To find a crystal with a bulk modulus of 173 GPa, within 7 GPa, among 12 crystals of space group Pm-3m, the candidates are calculated successively with MACE-MPA-0 in MACE.

The candidates, together with their mean nearest-neighbour distances from earlier calculations, are listed below.

```
candidate	mean nearest-neighbour distance (Å)
Si3GeC4	2.0939
La3GaN4	2.5795
Ti3InN4	2.1928
ScSn3As4	2.8584
La3AlN	2.7391
Hf4CN3	2.2726
CeZr3O8	2.2555
ZrIn3N4	2.3598
Zr3HfN4	2.2951
TiIn3N4	2.3153
HfIn3N4	2.3457
Cr3InN	2.1276
```

Among crystals of space group Pm-3m, a larger mean nearest-neighbour distance has in earlier results mostly gone together with a lower bulk modulus. The search draws on this tendency.

For HfIn3N4, the first candidate, the calculation yields 160 GPa. This result is too low, so a crystal with a smaller mean nearest-neighbour distance is taken next: Zr3HfN4, with a mean nearest-neighbour distance of 2.2951 Å. It gives 258 GPa. Since the value exceeds the target, the next candidate should have a larger mean nearest-neighbour distance. The choice falls on TiIn3N4 (2.3153 Å), which gives 173 GPa. This crystal thus satisfies the criterion, and the search ends here.